## Target minimum optical phonon frequency for TiAl3 (I4/mmm): search over pressure

The question for TiAl3 (I4/mmm) is which pressure gives a minimum optical phonon frequency of 207.19 cm⁻¹ within 0.80 cm⁻¹. Runs with PBEsol in VASP 6.6.1 settle it. The available runs cover 0, 1.5, 3 and 6 GPa and no other settings.

We start at 6 GPa and obtain 218.93 cm⁻¹. Run one was made at the edge of the available settings. Its value was too high, which leaves settings on one side only. Setting 1.5 GPa comes next and gives 206.94 cm⁻¹. With this, the target is met and the search is complete.